## Finding a crystal with a chosen minimum direct gap among crystals that contain germanium

Which of 10 crystals that contain germanium has a minimum direct gap of 0.728 eV, within 0.030 eV? We calculate the minimum direct gap for one candidate at a time. Each run uses PBEsol in GPAW. The crystal structures were relaxed beforehand with rVV10. The following table gives the known mean atomic mass of every candidate.

```
candidate    structure  mean atomic mass (u)
Ge2SeS          Pmn2_1                    64
GaGe2BiSe5        P3m1                    91
Ge3SnTeSe3          Pm                    88
GeSnTeSe           R3m                    99
Ge3SnTe2Se2         Pm                    94
MgZn2Ge3O6        P3m1                    39
ScGeSb3S7         P3m1                    59
GeSe2            I-42d                    77
Ge4TeSe2S           Pm                    76
PtGeSe2S2         P2/m                    82
```

We know something about crystals that contain germanium from earlier results. When their mean atomic mass rises, their minimum direct gap mostly falls. So a candidate with a higher mean atomic mass likely has a smaller minimum direct gap.

1. First comes PtGeSe2S2. The calculated minimum direct gap is 0.274 eV.
2. Too low. We move to a lower mean atomic mass and choose ScGeSb3S7 (59 u). The result is 0.644 eV.
3. This is too low. So we pick a crystal with a lower mean atomic mass: MgZn2Ge3O6, with 39 u. It gives 0.747 eV.

The result is close enough to the target. This crystal is the answer.